**Finding the pressure that gives CoSi2 (fluorite) the wanted maximum zone-centre phonon frequency without LO shift**

I want to find the pressure at which CoSi2 (fluorite) has a maximum zone-centre phonon frequency without LO shift of 356.71 cm⁻¹, to within 2.00 cm⁻¹. The runs use SCAN in VASP. The calculations can be set up at 0, 3, 6 and 12 GPa, and at no other settings.

I start at 0 GPa, which gives 349.36 cm⁻¹.

Only one direction is open now. The first run used the setting at the edge of the range and fell short, so the next run uses 3 GPa. Its result is 357.13 cm⁻¹.

With this result inside the tolerance, the search is complete after two runs.